The task is to find the number of layers at which HfS2 (CdI2 type) has a band gap of 0.957 eV, to within 0.010 eV. The calculations use LDA in FLEUR. The structures used here had already been relaxed with another method, PBE+D3(BJ). The available settings are 1, 2, 3 and 5 layers, and no others can be used for a run.

We begin with 5 layers, which gives 0.830 eV. The first run used a setting at one end of the range, and its value came out too low. That leaves only settings on one side, so the next run uses 3 layers, which gives 0.912 eV. We moved in the right direction, just not far enough. The next run, at 2 layers, gives 0.951 eV. Since this lies within the tolerance, we stop here.

All the runs above appear in the table below, in the order in which they were performed.

\begin{tabular}{lr}
\hline
layers & band gap (eV) \\
\hline
5 & 0.830 \\
3 & 0.912 \\
2 & 0.951 \\
\hline
\end{tabular}